Among 10 crystals that contain tin, we look for one whose formation energy lies within 0.0700 eV/atom of -0.8397 eV/atom. The calculations use CP2K 2026.2 at the PBE level, one candidate at a time. For reference, the table below lists the volume per atom of every candidate, taken from earlier calculations.

```
candidate  structure  volume per atom (Å³)
SnO2          P3_221                 18.30
MgSnSeS          R3m                 23.31
CaSnSeO2        Amm2                 18.57
Si5Ge5Sn2         Pm                 24.45
SiGeSn2        P-4m2                 29.19
SiGeSn2O8       Immm                 10.84
Sn2SbI        P4/mmm                 34.45
ZnCdSn2O4     P4/mmm                 14.79
Sn2CO6            C2                 13.47
ZrSnO4         P-4m2                 12.00
```

The choice of candidate is guided by earlier results for crystals that contain tin: in these, the volume per atom and formation energy mostly rise together, so a larger volume per atom points to a higher formation energy. First, Sn2CO6 is calculated, giving -1.0661 eV/atom. Too low. The next choice is ZnCdSn2O4, whose volume per atom of 14.79 Å³ is larger, and it yields -0.8289 eV/atom. This is the crystal the search was looking for, so it ends here.